Among 14 crystals that contain arsenic, one is sought whose Young's modulus equals 11.3 GPa within 2.0 GPa. The candidates are calculated one after the other with SevenNet-l3i5 in SevenNet.

Earlier calculations give the following values of mean nearest-neighbour distance for the candidates.

```
candidate              mean nearest-neighbour distance (Å)
Be2Si2As3P (Pm)                                       2.27
In4As3P (Amm2)                                        2.63
Li2Au2Sn2Sb3As (Fmm2)                                 2.69
Al8As7P (P3m1)                                        2.45
GaInAsN (R3m)                                         2.16
Al3Ga3AsP5 (Cm)                                       2.38
Mn3FeRu2As3 (Amm2)                                    2.44
NiAs3 (Im-3)                                          2.39
Al5GaAs5P (P3m1)                                      2.62
Al2SbAs (P3m1)                                        2.55
Ga5InSb3As2P (Cm)                                     2.53
AlBSbAs (R3m)                                         2.26
Ga4In2As5P (Cm)                                       2.49
Cr3NiAs4 (P-3m1)                                      2.49
```

The choice is guided by earlier results for crystals that contain arsenic: where the mean nearest-neighbour distance is larger, the Young's modulus mostly takes a smaller value.

1. The first crystal calculated is Mn3FeRu2As3, with a result of 131.9 GPa.
2. To lower the result, the search moves to a larger mean nearest-neighbour distance: In4As3P, with 2.63 Å, gives 61.5 GPa.
3. Since the value is too high, a candidate with a larger mean nearest-neighbour distance is chosen, namely Li2Au2Sn2Sb3As (2.69 Å). The calculation gives 11.1 GPa.

As this agrees with the target value of 11.3 GPa within the tolerance, this crystal is the one sought.